The aim here is to find the strain along [010] under uniaxial stress for which Fe2NiPt (Pmmm) has a volume per atom of 12.277 Å³, within 0.010 Å³, using SevenNet-0 calculations in SevenNet. Runs are limited to -1.2, 0, +1.2 and +2.4 %, and no intermediate settings are available.

We begin at +2.4 %, which gives 12.435 Å³. So far the value is too high. It is known that stretching a crystal usually gives it more volume. The search therefore moves to +1.2 %, which gives 12.352 Å³.

Drawing a straight line through the two most recent points gives about +0.1 % for the target. The closest setting we can use is 0 %, and it yields 12.277 Å³. With this, the target of 12.277 Å³ is met within the tolerance, and the search stops here.

The runs described above are listed in the table below in the order in which they were carried out.

| strain (%) | volume per atom (Å³) |
|---|---|
| 2.4 | 12.435 |
| 1.2 | 12.352 |
| 0 | 12.277 |